### Locating a chosen mean nearest-neighbour distance among crystals that contain tin

We ask which of 13 crystals that contain tin has a mean nearest-neighbour distance of 1.9786 Å, within 0.0400 Å. We compute the mean nearest-neighbour distance for one candidate at a time with MACE-MPA-0 in MACE.

Each candidate is listed with its known mean atomic mass.

| candidate | structure | mean atomic mass (u) |
|---|---|---|
| Sn2Pb3S5 | R-3m | 101.93 |
| CaSnSe2 | R-3m | 79.18 |
| ZrHf2Sn3N8 | P1 | 65.46 |
| Zr2GeSnO8 | P-4m2 | 41.81 |
| V2GeSnC2 | P3m1 | 52.87 |
| HfSnO4 | Pnc2 | 60.20 |
| Hf2TiSnO8 | P-42m | 54.30 |
| SiSn | P-3m1 | 73.40 |
| Zn3SnO4 | P3m1 | 47.36 |
| Mg4HfSnO8 | P2/m | 37.32 |
| AlGaCd3SnO8 | Cm | 48.62 |
| Sn2SeS3 | R-3m | 68.76 |
| Zr2SnPbO6 | Pmm2 | 60.44 |

Previous results on crystals that contain tin indicate that the mean nearest-neighbour distance is mostly larger where the mean atomic mass is higher. The search relies on this trend.

We start with ZrHf2Sn3N8, which gives 2.0538 Å. Since the value is above the target, we try Zr2SnPbO6, with a lower mean atomic mass of 60.44 u. This gives 2.1437 Å. Contrary to the trend, Zr2SnPbO6 takes us further from the target. This shows that the mean atomic mass does not decide everything. We continue. Since the value is above the target, we try V2GeSnC2, with a lower mean atomic mass of 52.87 u. This gives 2.0492 Å. A linear estimate from the last two results suggests a mean atomic mass near 47.21 u. The closest remaining candidate is Zn3SnO4, with 47.36 u. Its result is 2.0388 Å. The value lies above the target, so we move to a lower mean atomic mass. Zr2GeSnO8 has 41.81 u and gives 2.0169 Å. The target, 1.9786 Å, is thus met by this crystal. In total the search took five runs.